Finding the share of N replaced by P that gives Sc2AlGa3N6 (P31m) a chosen mean nearest-neighbour distance

My aim was to find the share of N replaced by P for which the mean nearest-neighbour distance of Sc2AlGa3N6 (P31m) comes to 1.9807 Å with an accuracy of 0.0200 Å. I did this with PBEsol in VASP 6.6.1. Runs were possible only at 0, 16.7, 50, 83.3 and 100 %, so I had to choose from these values.

My first run, at 50 %, gave 2.0594 Å.

The first result was too high. To see which direction would bring it down, I also calculated at 0 % and got 1.9425 Å.

Using the last two runs for a linear estimate, I expected the target at roughly 16 %. At 16.7 %, the closest setting I had, the result was 1.9934 Å.

That is close enough to the target of 1.9807 Å, and the search ended after three runs.

Here are all the runs described above, in the order in which I carried them out.

```
share replaced (%)  mean nearest-neighbour distance (Å)
50                                               2.0594
0                                                1.9425
16.7                                             1.9934
```